The goal here is to find the thickness of a film with (001) faces at which Na2S (Pnma) has an electron affinity of 1.99 eV, within 0.01 eV. We answer this with PBEsol, using GPAW. The runs can only be made at the following settings: 4.2, 8.3, 12.5 and 16.6 Å.

At 8.3 Å, the first run gives a value of 1.88 eV.

The result lies too low. One point alone does not show the trend, so we add a run at 16.6 Å, which yields 2.02 eV.

The target is bracketed by the runs at 8.3 Å and 16.6 Å. A run at 12.5 Å, in between, gives 1.99 eV.

This is within the tolerance, so the search ends after three runs.

The table below lists all the runs described above, in the order in which they were carried out.

```
thickness (Å),electron affinity (eV)
8.3,1.88
16.6,2.02
12.5,1.99
```